For Ni3Si (Cu3Au type), at which biaxial strain in the plane normal to [001] does the pressure come to -1.9 GPa within 0.1 GPa? This is settled by PBE calculations in the unnamed code. Runs can only be done at -4.96, -3.8, +0.77 and +0.92 %. Nothing in between is available.

The first run, at -4.96 %, gives 14.6 GPa.

Because stretching a crystal lowers the pressure in it, and the current value is too high, -3.8 % is the setting to try next. It gives 10.4 GPa.

The last two runs, joined by a straight line, point to roughly -0.40 %. Running at +0.77 %, the nearest available, gives -1.6 GPa.

By a linear estimate the target sits at about +0.88 %, so the next run is at the nearest available setting, +0.92 %. Result: -1.9 GPa.

That is near enough to -1.9 GPa. Search finished after four runs.